The aim is to find, among 13 point defects in crystals that contain tin, one with a change in volume per atom of −2.25 % (tolerance 0.20 %). Each candidate is calculated in turn with PBE+D3(BJ) in VASP 6.6.1.

The table lists the distance to the site's neighbours of each candidate, taken from earlier calculations.

| candidate | crystal structure | defect | mean distance to neighbours (Å) |
|---|---|---|---|
| SnSeS | P6_3mc | 25% Sb, +1.6% biaxial strain in the (0001) plane | 2.789 |
| ZrSnTeS3 | P3m1 | Bi-doped, cell of 36 atoms | 2.778 |
| MoSnS4 | P-6m2 | Bi-doped, −2% biaxial strain in the (0001) plane, cell of 24 atoms | 2.649 |
| SnC | zinc blende | N-doped, cell of 32 atoms | 2.212 |
| ZrSnSe4 | P-3m1 | Ga-doped, cell of 24 atoms | 2.624 |
| Sn2Se3S | P3m1 | 25% Bi | 2.853 |
| TiSnTe4 | P3m1 | Al-doped, cell of 24 atoms | 2.766 |
| TiSnSe2S2 | P3m1 | 12.5% P | 2.566 |
| PtSn2Se5S | Cm | 10% As | 2.646 |
| ZrHfSnSe6 | P3m1 | As-doped, cell of 36 atoms | 2.662 |
| HfSnTeSe3 | P3m1 | 16.7% Cl | 2.875 |
| ZrTiSn2S8 | P3m1 | Ga-doped, cell of 36 atoms | 2.473 |
| PtSn2S6 | P-3m1 | Cl-doped, cell of 36 atoms | 2.530 |

Earlier results for point defects in crystals that contain tin show that those with a larger distance to the site's neighbours mostly have a larger change in volume per atom, which guides the choice.

The first candidate is As-doped ZrHfSnSe6, with a change in volume per atom of −1.24 %.

Too high. Next is TiSnSe2S2 with 12.5% P, with the smaller distance to the site's neighbours of 2.566 Å, giving −2.15 %.

That matches −2.25 % within tolerance, and this crystal is the one looked for, found after two runs.